### Screening crystals of space group R-3c by minimum direct gap

The task: among 8 crystals of space group R-3c, find one with a minimum direct gap of 1.9 eV, within 0.1 eV. Each candidate takes an r2SCAN+D3(BJ) calculation in the unnamed plane-wave code, run one after another. Each candidate's formation energy is known from earlier calculations and is shown below.

```
candidate	formation energy (eV/atom)
Sr3LiSbO6	-2.683
Mg3N2	-0.928
Rh2O3	-0.891
LiNbO3	-2.787
Sr3LiTaO6	-3.133
LiTaO3	-2.953
Sr3LiNbO6	-3.063
Al2O3	-3.355
```

Earlier results show a rule for crystals of space group R-3c: if the formation energy is higher, the minimum direct gap is mostly smaller. The choice follows this rule.

1. First comes Rh2O3: 1.2 eV.
2. Since the value is too low, the next candidate has a lower formation energy: Mg3N2 with -0.928 eV/atom, giving 1.9 eV.

That matches 1.9 eV closely enough, and we have found our crystal.